To find the biaxial strain in the (0001) plane that brings the basal-plane lattice thermal conductivity at 300 K of SiO2 (P3_221) to 3.4 W/(m K) (within 0.1 W/(m K)), I ran a series of PET-OMAD-S calculations with UPET 0.3.1. Only the following settings are available for the runs: -2, -1, 0, +1 and +2 %.

The first run, at 0 %, gives 4.1 W/(m K). Too high, but a single run doesn't show the trend. A second run at +1 % gives 3.7 W/(m K).

The linear estimate through the last two runs is about +1.8 %. Running the nearest setting, +2 %, gives 3.4 W/(m K). +2 % is the answer, with 3.4 W/(m K), reached in three runs.